## Search over strain along [111] under uniaxial stress for the volume per atom of Si4Ge3C (P-43m)

Goal: find the strain along [111] under uniaxial stress at which Si4Ge3C (P-43m) has a volume per atom of 17.870 Å³, within 0.006 Å³. We use PET-OMAD-S calculations in UPET 0.3.1. The data set covers -1.5, -1, -0.5 and 0 % and no other settings.

First run: at 0 %, 17.906 Å³.

The value so far is too high. Since stretching a crystal usually gives it more volume, the next run uses -0.5 %. It gives 17.870 Å³.

That is within the tolerance. In total the search took two runs.